Sought is the pressure that brings the mean nearest-neighbour distance of SrLa2Sn3O9 (P-3m1) to 2.18 Å, to within 0.01 Å, as calculated with PBEsol in SIESTA. Only the following settings are available: 0, 2.5, 5 and 10 GPa.

At 0 GPa, the first run gives 2.22 Å.

Known from physics: pressure usually brings the atoms closer together. With the current value too high, the search moves to 5 GPa and obtains 2.20 Å.

Next comes 10 GPa, the available setting nearest to 10.0 GPa, where a straight line through the last two runs reaches the target. It gives 2.18 Å.

The search therefore ends here, after three runs, with a result close enough to 2.18 Å.